What thickness of a film with (001) faces brings the electron affinity of TiO2 (I4_1/amd) to 4.78 eV, within 0.01 eV? This was settled by calculations with PBEsol, using Quantum ESPRESSO 7.5. The answer has to be looked for among 4.8, 7.2, 9.6 and 12 Å, since runs are possible at these settings only.

First, a run at 7.2 Å was made, giving 4.70 eV.

Too low a value was obtained, and one run does not show which way to go. A second run at 4.8 Å gave 4.35 eV.

The last step went the wrong way, so 12 Å, on the other side, was run next. It gave 4.81 eV.

Since the target falls between the results at 7.2 Å and at 12 Å, 9.6 Å was taken next, lying between them. It gave 4.78 eV.

This lies within the tolerance, and the search was stopped after four runs.

The runs referred to above are summarised in the following table, in the order in which they were performed.

| thickness (Å) | electron affinity (eV) |
|---|---|
| 7.2 | 4.70 |
| 4.8 | 4.35 |
| 12 | 4.81 |
| 9.6 | 4.78 |